Of 10 crystals of space group R-3m, I want the one whose band gap is 1.1 eV, within 0.1 eV. Calculations with MS2 in VASP are done for one candidate at a time. All structures had first been relaxed using LDA. Here is the mean atomic mass of each candidate, known beforehand.

| candidate | mean atomic mass (u) |
|---|---|
| ZnCu3 | 64 |
| Cs2CdSe2O6 | 57 |
| ZnAu3 | 164 |
| RbKGe2O3 | 45 |
| TaNbC2 | 74 |
| ZnPd3 | 96 |
| ZnAg3 | 97 |
| RbKPb2O3 | 84 |
| Pb2TeSe | 155 |
| RbKSn2O3 | 59 |

Among crystals of space group R-3m, the mean atomic mass and the band gap have mostly moved in opposite directions in earlier results: where the mean atomic mass is higher, the band gap is usually smaller. The search uses this as a guide.

Starting with Cs2CdSe2O6, the band gap is 4.4 eV. The result is above the target. I turn to a crystal with a higher mean atomic mass, Pb2TeSe (155 u), which gives 0.4 eV. The result is below the target. I turn to a crystal with a lower mean atomic mass, ZnAg3 (97 u), which gives 0.0 eV. The result for ZnAg3 moved away from the target, against the rule of thumb, so mean atomic mass is not all that matters. The search continues. Since the value is too low, a lower mean atomic mass is needed. ZnCu3 has 64 u and gives 0.0 eV. Below target. The next choice is RbKSn2O3, with a lower mean atomic mass of 59 u, giving 1.1 eV. This is the crystal that was looked for, so the search ends here.